The target is a Fermi velocity of 4.05 ×10⁵ m/s for Al2CoNi (P4/mmm), within 0.01 ×10⁵ m/s. To find the pressure that gives it, runs with r2SCAN in the unnamed plane-wave code were made. Calculations can only be run at 0, 4, 8, 12 and 16 GPa.

The first run, at 0 GPa, gives 3.97 ×10⁵ m/s.

Because the opening run already used the outermost setting and came out too low, the search could move in one direction only. The next run used 8 GPa, with the result 4.12 ×10⁵ m/s.

Drawing a straight line through the last two results puts the target near 4.3 GPa, so the next run is at 4 GPa. It gives 4.05 ×10⁵ m/s.

The target of 4.05 ×10⁵ m/s is met within the tolerance, and no further runs are needed.